This part concerns FeNi2Pt (Pm). Using r2SCAN calculations in VASP, I search for the share of Pt replaced by Co at which its density is 12.46 g/cm³, give or take 0.20 g/cm³. For this question I am limited to the settings 0, 33.3, 66.7 and 100 %, and I cannot place runs between them.

I started at 66.7 %, which gives 10.13 g/cm³. The result lies below the target. To find out which way to go, I added a run at 33.3 %, with a result of 11.35 g/cm³. A straight line through the last two runs reaches the target at about 3 %. The nearest available setting is 0 %, which gives 12.48 g/cm³. This meets the target within the tolerance, so I concluded the search after three runs.

For reference, here are the runs from this report in the order in which I carried them out.

```
share replaced (%),density (g/cm³)
66.7,10.13
33.3,11.35
0,12.48
```